At what biaxial strain in the (001) plane is the mean nearest-neighbour distance of Si3GeC2 (Imm2) equal to 1.9656 Å, within 0.0020 Å? We answer with PBEsol runs in SIESTA 5.4.2. Runs are possible only at -4.5, -3, -1.5 and 0 %.

Start at 0 %: the result is 1.9932 Å.

So far the result is too high, and stretching a crystal usually moves its atoms apart. This points to -3 %, which gives 1.9665 Å.

This matches 1.9656 Å within the tolerance, which ends the search.